The question is which pressure gives CuAgCl2 (P3m1) a mean nearest-neighbour distance of 2.3924 Å, allowing a deviation of 0.0060 Å. I answer it with tblite 0.8.0, at the GFN1-xTB level. Calculations can be done at 0, 2, 4 and 6 GPa and at no other settings.

At 0 GPa the result is 2.4285 Å.
With the value too high at this point, I use the fact that pressure usually brings the atoms closer together. Accordingly I run 2 GPa next, which gives 2.3942 Å.
This meets the target of 2.3924 Å within the tolerance, so no further run is needed.